## Finding the share of Ga replaced by Al at which Ga3InO6 (R3) has a given density

The task is to find the share of Ga replaced by Al at which Ga3InO6 (R3) has a density of 6.49 g/cm³. A deviation of 0.08 g/cm³ is allowed. Each run is a calculation with PBE, done in Quantum ESPRESSO. The allowed settings are 0, 33.3, 66.7 and 100 %. We cannot run a calculation at any other setting.

First, a run at 33.3 %. This gives 6.02 g/cm³. This is too low. One run does not show which way to go. So a second run is made at 0 %. It gives 6.47 g/cm³. That is within the tolerance, and no further run is needed.